## Search for the biaxial strain in the (001) plane that gives MgF2 (rutile) a target mean nearest-neighbour distance

For MgF2 (rutile), the biaxial strain in the (001) plane is varied until the mean nearest-neighbour distance equals 1.9835 Å within 0.0030 Å. All runs use PW91 in GPAW. Runs are restricted to the settings -2, -1, 0, +1 and +2 %.

The first run is made at 0 %. Result: 2.0044 Å. The value so far is too high. Since stretching a crystal usually moves its atoms apart, −1 % was run next. It gave 1.9852 Å. This is close enough to the target. The search was completed in two runs.